At what pressure does MgCoAu (Amm2) have a maximum atomic spin moment of 1.48 μB, within 0.01 μB? PBE runs in VASP are used to find out. Runs are possible only at 0, 2.5, 5 and 10 GPa.

At 0 GPa, the first result is 1.63 μB. Already at an end of the range, the first run gave a value that is too high. That leaves settings on one side only. Next is 2.5 GPa, which gives 1.59 μB. A straight line through the last two runs reaches the target near 9.4 GPa. The nearest available setting is 10 GPa, which gives 1.48 μB. That is within the tolerance of the target, so the search ends.

Listed here in chronological order are all the runs just described.

```
pressure (GPa),max. spin moment of an atom (μB)
0,1.63
2.5,1.59
10,1.48
```